## Selecting from films that contain hafnium for a required density of states near the Fermi level

We look for a crystal with a density of states near the Fermi level of 0.336 states/eV per atom, give or take 0.030 states/eV per atom, among 14 films that contain hafnium. Each candidate is calculated in turn with PBE in the unnamed plane-wave code.

The candidates and their mean nearest-neighbour distance, as known from earlier calculations, are these:

```
candidate        crystal structure                     film  mean nearest-neighbour distance (Å)
HfNbO4(010)                   Pmmn                    3.6 Å                               1.9862
HfSi(100)                     Pnma                    3.4 Å                               2.5481
HfCoNiSi2(100)               I-4m2                    5.6 Å                               2.3364
HfTaC2(11-20)                 R-3m                    8.0 Å                               2.1760
HfW5N6(10-10)                P-31m                   13.0 Å                               2.1422
ZrHf2TiSi4(100)                  –  11 Å, Ti at the surface                               2.5980
HfWO4(100)                  Pmn2_1                    7.6 Å                               1.9684
HfSi2(110)                       –  11 Å, Hf at the surface                               2.5284
ZrHfN(100)                  Pmn2_1                    6.6 Å                               2.1352
HfNbAlC(10-10)               P-3m1                   11.1 Å                               2.3476
HfWN2(11-20)                 P-6m2                    8.8 Å                               2.1277
ZrHf3N4(100)                  Imm2                    7.9 Å                               2.1697
HfVWC3(11-20)                 P3m1                    4.7 Å                               2.0832
HfNbAl6(010)                  C2/m                    5.8 Å                               2.7160
```

Earlier results for films that contain hafnium show that those with a larger mean nearest-neighbour distance mostly also have a higher density of states near the Fermi level. We used this to guide the choice of candidates. We start with ZrHf3N4(100), which gives 0.575 states/eV per atom. The result is above the target. We therefore pick HfWO4(100), whose mean nearest-neighbour distance is smaller at 1.9684 Å, and obtain 0.325 states/eV per atom. Since this crystal meets the target, we stop here.